I looked for a crystal among 8 films with (100) faces whose electron affinity is 2.4 eV, allowing 0.1 eV either way, using BLYP in SIESTA on one candidate at a time. The geometries come from an earlier relaxation with PBEsol. The band gap of each candidate is known from earlier calculations:

| candidate | crystal structure | film | band gap (eV) |
|---|---|---|---|
| TiO2(100) | C2/m | 17.5 Å | 2.8 |
| NbCoO4(100) | C2/m | 5.8 Å | 0.2 |
| BaCdPF(100) | P4/nmm | 8.6 Å | 1.4 |
| Na5Br2Cl3(100) | C2/m | 13.6 Å | 4.7 |
| Al3As2P(100) | I-4m2 | 7.9 Å | 1.4 |
| NbGaO4(100) | I-4m2 | 7.6 Å | 2.9 |
| KCu3S2(100) | C2/m | 19.8 Å | 0.6 |
| GaCuO2(100) | Pna2_1 | 10.7 Å | 0.3 |

The choice is guided by earlier results for films with (100) faces, where a larger band gap has mostly come with a smaller electron affinity.

1. For BaCdPF(100), the first candidate, I get 1.8 eV.
2. That is too low, so I take a crystal with a smaller band gap: KCu3S2(100), with 0.6 eV. It gives 2.5 eV.

This is the crystal I was looking for.